Here the question is which of 13 crystals of space group P-3m1 reaches a maximum zone-centre phonon frequency without LO shift of 617 cm⁻¹, give or take 20 cm⁻¹. The maximum zone-centre phonon frequency without LO shift is computed for one candidate at a time, with r2SCAN+rVV10 in the unnamed plane-wave code.

Earlier calculations provide the mean nearest-neighbour distance of all candidates, listed here.

\begin{tabular}{lr}
\hline
candidate & mean nearest-neighbour distance (Å) \\
\hline
YIn2N3 & 2.36 \\
Sc4GeTe7 & 2.88 \\
Hf3NbS8 & 2.51 \\
YAl2N3 & 2.14 \\
Ge2As2Te5 & 2.89 \\
In2Ge2S5 & 2.53 \\
Ca2Bi2Te5 & 3.08 \\
GeBi4Te7 & 3.06 \\
Sc2Ge2Se5 & 2.71 \\
YGa2N3 & 2.20 \\
In2Ge2Te5 & 2.88 \\
Ti2CCl2 & 2.29 \\
YSc2N3 & 2.30 \\
\hline
\end{tabular}

We can use a trend from earlier results for crystals of space group P-3m1: those with a larger mean nearest-neighbour distance mostly show a lower maximum zone-centre phonon frequency without LO shift. Sc2Ge2Se5 is the first candidate. Its result is 286 cm⁻¹. The result is too low. Going to a smaller mean nearest-neighbour distance leads us to YGa2N3 (mean nearest-neighbour distance 2.20 Å), with a result of 641 cm⁻¹. We next take Ti2CCl2, whose mean nearest-neighbour distance of 2.29 Å is closest to the linear estimate of 2.23 Å from the last two results. It gives 613 cm⁻¹. This matches the target of 617 cm⁻¹ within the tolerance, so this crystal is the one we were looking for, found after three runs.